At which strain along [010] under uniaxial stress does the band gap of TaAlO4 (C2/m) come to 4.088 eV, within 0.010 eV? This is answered with calculations using PBE in Quantum ESPRESSO. The choice is limited to 0, +1.5, +3 and +4.5 %, because runs were possible only at these settings.

At 0 %, the first calculation gives 4.120 eV. With the first run at the limit of the range and its value too high, only the settings on the far side were left to try. +3 % came next and gave 4.013 eV. A straight line through the last two runs reaches the target at about +0.9 %. The nearest available setting is +1.5 %, which gives 4.066 eV. Both 0 % and +1.5 % miss the target of 4.088 eV, one from above and one from below, and no setting lies between them. The closer one is +1.5 %, which gave 4.066 eV. Drawing a straight line between the two results gives about +0.9 % for the target.

The runs described so far are summarised below in the order in which they were made.

| strain (%) | band gap (eV) |
|---|---|
| 0 | 4.120 |
| 3 | 4.013 |
| 1.5 | 4.066 |